This page records a search for the pressure that brings the minimum direct gap of KCdF3 (cubic perovskite) to 5.261 eV (tolerance 0.050 eV), using PBEsol in GPAW. I have 0, 3, 6 and 12 GPa to choose from when setting up runs, and nothing in between.

The first run, at 0 GPa, gives 4.759 eV. Since the starting setting was already an extreme one and the result was too low, I could only move in one direction. The next run, with 3 GPa, gives 5.042 eV. By a straight line through the two latest results the target lies at about 5.3 GPa. At 6 GPa, the closest available, I get 5.287 eV. The target of 5.261 eV is met within the tolerance, and the search stops.